Search over biaxial strain in the (100) plane for a chosen mean nearest-neighbour distance of NiPtO4 (C2/m)

The task is to find the biaxial strain in the (100) plane at which NiPtO4 (C2/m) has a mean nearest-neighbour distance of 1.9130 Å, to within 0.0010 Å. I use rev-vdW-DF2 in CP2K 2026.2 for the runs. In this workflow I am limited to the settings -3, -2, -1 and 0 %.

At 0 %, the first calculation yields 1.9276 Å. At this point the result was too high. It is known that stretching a crystal usually moves its atoms apart, so the next run used -2 % and gave 1.9131 Å. With that, the target is met and no further runs are needed.